The aim is to find, among 13 crystals that contain arsenic, a crystal whose band gap is 1.232 eV within 0.050 eV. We use AM05 in ABINIT and calculate one candidate at a time. The crystal structures were relaxed beforehand with r2SCAN.

Each candidate's mean atomic mass is available in advance, as listed below.

\begin{tabular}{lrr}
\hline
candidate & structure & mean atomic mass (u) \\
\hline
Al3AsP2 & I-4m2 & 36.30 \\
Al2In3As3P2 & R3m & 68.51 \\
Al2Ga3As5 & I-4m2 & 63.77 \\
In3AsP2 & I-4m2 & 80.22 \\
In5As4P & I-4m2 & 90.48 \\
Ga5InSb4As2 & P3m1 & 91.69 \\
RuAs & NiAs type & 88.00 \\
AlGaAsP & R3m & 50.65 \\
RuAs & Pnma & 88.00 \\
B2AsP & P-4m2 & 31.88 \\
In5SbAs4 & I-4m2 & 99.55 \\
TlAsS2 & R-3m & 85.86 \\
Al5InSb4As2 & P3m1 & 73.88 \\
\hline
\end{tabular}

Earlier results for crystals that contain arsenic show that those with a higher mean atomic mass mostly have a smaller band gap. This guides the choice of candidates.

The search begins with Ga5InSb4As2. Its calculated band gap is 0.000 eV. Too low, so we pick a lower mean atomic mass. For Al3AsP2, with 36.30 u, we get 1.419 eV. A straight line through the last two results puts the target at a mean atomic mass of about 43.60 u. Of the crystals left, AlGaAsP comes nearest, at 50.65 u, and gives 1.207 eV. This crystal meets the target of 1.232 eV, so the search stops after three runs.